The task is to find which of 8 crystals that contain bromine has a density of 3.3 g/cm³, within 0.1 g/cm³. The density is calculated for one candidate at a time with PBEsol in the unnamed code. For each candidate, the mean atomic mass is known in advance. The values are as follows.

```
candidate	structure	mean atomic mass (u)
NaFeBr4	P4/mmm	66
Cs2InAgBr5Cl	I4mm	92
Sn2P2IBr	Cm	84
Cs2Ca2Br3Cl3	Pmm2	69
Cs6Br4O	R-3c	103
Cs2NaYBr6	Fm-3m	86
Cs2Sn2Br3Cl3	Pmm2	85
InBr	Cmcm	97
```

Within crystals that contain bromine, earlier results associate a higher mean atomic mass mostly with a higher density, which guides the choice.

1. The search begins with Cs2InAgBr5Cl, which gives 4.8 g/cm³.
2. As the result lies above the target, NaFeBr4 is chosen next for its lower mean atomic mass of 66 u. It yields 3.3 g/cm³.

With this result the target of 3.3 g/cm³ is met within the tolerance, and the search among the crystals ends here.